Our target is an electronic permittivity of 5.72, with a tolerance of 0.08. The candidates are 11 crystals that contain sulfur. We compute their electronic permittivities one by one with PBEsol in VASP.

Earlier calculations provide one number per candidate, the band gap. The table shows them.

| candidate | band gap (eV) |
|---|---|
| CaS (rock salt) | 2.160 |
| Be4CdS5 (R3m) | 1.849 |
| Mg2Zn2SeS3 (Amm2) | 2.114 |
| Zn2BeSeS2 (I-4m2) | 2.321 |
| Zn3SeS2 (P6_3mc) | 1.557 |
| SrLi2SnS4 (I-42m) | 2.416 |
| TiSeS (I2_12_12_1) | 0.957 |
| InAsS4 (I-4) | 1.685 |
| Zn2AlAgS4 (I-42m) | 1.825 |
| AlCuS2 (R-3m) | 1.341 |
| Mg5ZnS6 (P31m) | 3.096 |

We can use a trend found in earlier results for crystals that contain sulfur. In these crystals, the electronic permittivity is mostly lower where the band gap is larger. That guides our choice.

We start with Zn2AlAgS4. The calculation gives 6.15.

That value is too high. A larger band gap should help, so we try Mg2Zn2SeS3 (2.114 eV). The result is 5.25.

A straight line through the last two results puts the target at a band gap of about 1.963 eV. Of the remaining crystals, Be4CdS5 comes nearest, with 1.849 eV. It gives 5.71.

The result agrees with the target 5.72 within the tolerance. The search ends with this crystal after three runs.